Let's find a crystal among 13 crystals of space group I-4m2 that contain oxygen whose minimum optical phonon frequency is 85.70 cm⁻¹, within 3.00 cm⁻¹. We run MACE 0.3.16 with MACE-MPA-0 on one candidate at a time.

We start from what earlier calculations tell us about the bulk modulus of each candidate:

```json
[
  {"candidate": "HfCdAs2O8", "bulk modulus (GPa)": 135},
  {"candidate": "La2ZnMo3O10", "bulk modulus (GPa)": 103},
  {"candidate": "NbGaO4", "bulk modulus (GPa)": 165},
  {"candidate": "ZrNbGe2O8", "bulk modulus (GPa)": 186},
  {"candidate": "TiTaO4", "bulk modulus (GPa)": 124},
  {"candidate": "HfNbSi2O8", "bulk modulus (GPa)": 204},
  {"candidate": "HfSiGeSnO8", "bulk modulus (GPa)": 198},
  {"candidate": "LaTi2TaO8", "bulk modulus (GPa)": 173},
  {"candidate": "LuTaSi2O8", "bulk modulus (GPa)": 208},
  {"candidate": "HfGe2SnO8", "bulk modulus (GPa)": 191},
  {"candidate": "Zr2TiSiO8", "bulk modulus (GPa)": 194},
  {"candidate": "HfNbSiGeO8", "bulk modulus (GPa)": 205},
  {"candidate": "HfNbGe2O8", "bulk modulus (GPa)": 199}
]
```

We can use a trend from earlier results: among crystals of space group I-4m2 that contain oxygen, the bulk modulus and the minimum optical phonon frequency mostly rise together. So when the minimum optical phonon frequency should be higher, we pick a candidate whose bulk modulus is higher. First up is ZrNbGe2O8, with a minimum optical phonon frequency of 115.66 cm⁻¹. Too high. NbGaO4, whose bulk modulus is 165 GPa, is lower in bulk modulus and gives 110.46 cm⁻¹. The result exceeds the target. The next choice, HfCdAs2O8, has a lower bulk modulus of 135 GPa and gives 84.65 cm⁻¹. So this crystal is the one we wanted, and we are done.